**Strain along [0001] under uniaxial stress required for a given mean nearest-neighbour distance of InAg (P3m1)**

At which strain along [0001] under uniaxial stress does InAg (P3m1) attain a mean nearest-neighbour distance of 2.8752 Å, within 0.0010 Å? The question was addressed by a series of PBEsol calculations in GPAW. Of all conceivable settings, runs are possible only at -0.8, 0, +0.8 and +1.6 %.

An initial calculation at 0 % resulted in 2.8662 Å. As the result is too low and stretching a crystal usually moves its atoms apart, the search was moved accordingly. With +0.8 %, 2.8746 Å was obtained. The required value of 2.8752 Å is reproduced within the tolerance. No further settings were tried.